### Selection of a crystal from crystals that contain antimony by its effective electron mass

We search among 10 crystals that contain antimony for a crystal with an effective electron mass of 0.109 mₑ, within 0.020 mₑ. We calculate the effective electron mass for one candidate at a time with LAK in VASP. All calculations use structures that we first relax with PBE.

Earlier calculations give the following values of band gap for the candidates.

```json
[
  {"candidate": "Al3In3SbAs2P3", "structure": "P31m", "band gap (eV)": 1.1},
  {"candidate": "Al5Sb3As2", "structure": "I-4m2", "band gap (eV)": 1.6},
  {"candidate": "Na6BiSbO8", "structure": "P2", "band gap (eV)": 1.6},
  {"candidate": "Al4Sb3As", "structure": "P-43m", "band gap (eV)": 1.3},
  {"candidate": "Sn4BiSb3O14", "structure": "R-3m", "band gap (eV)": 2.5},
  {"candidate": "Sr4Sb2O", "structure": "I4/mmm", "band gap (eV)": 1.4},
  {"candidate": "Al2In2Sb2AsP", "structure": "Pmm2", "band gap (eV)": 0.7},
  {"candidate": "Al2Ga3Sb5", "structure": "I-4m2", "band gap (eV)": 0.9},
  {"candidate": "Ag3SbSe3", "structure": "R3c", "band gap (eV)": 1.1},
  {"candidate": "AlGaSbAs", "structure": "Pc", "band gap (eV)": 0.8}
]
```

The choice follows a trend from earlier results: among crystals that contain antimony, a larger band gap mostly comes with a larger effective electron mass.

1. Al5Sb3As2 comes first, with a calculated effective electron mass of 0.376 mₑ.
2. To bring the value down, we move to Al2In2Sb2AsP, which has a smaller band gap (0.7 eV). Its result is 0.107 mₑ.

This crystal is therefore the one we look for, and the search ends.